# Which of the crystals that contain lead has the wanted density?

Among 13 crystals that contain lead, we look for one with a density of 14.1 g/cm³, within 0.3 g/cm³. We calculate candidates one by one with PBE in VASP. The table lists the mean atomic mass of each candidate, which we already know.

| candidate | mean atomic mass (u) |
|---|---|
| PbSe3 (Cu3Au type) | 111 |
| SnPb3O4 (P4mm) | 101 |
| PbB2 (I4/mmm) | 76 |
| PbTe (P4mm) | 167 |
| PbS5 (F-43m) | 61 |
| WPb (rock salt) | 196 |
| HfPb4O (P6/mmm) | 171 |
| Zr2Pb3C3 (P6/mmm) | 105 |
| Fe2PbO (P6/mmm) | 84 |
| SiPb2C13 (P1) | 37 |
| SiPb (zinc blende) | 118 |
| PbO2 (Cmce) | 80 |
| Mg3PbAs (Pm-3m) | 71 |

The choice follows a trend seen in earlier results for crystals that contain lead. Those with a higher mean atomic mass mostly have a higher density. For PbTe, our first candidate, the density is 8.7 g/cm³. The value is too low. Next comes WPb, whose mean atomic mass of 196 u is higher, and it gives 14.2 g/cm³. This crystal meets the requirement, and we end the search.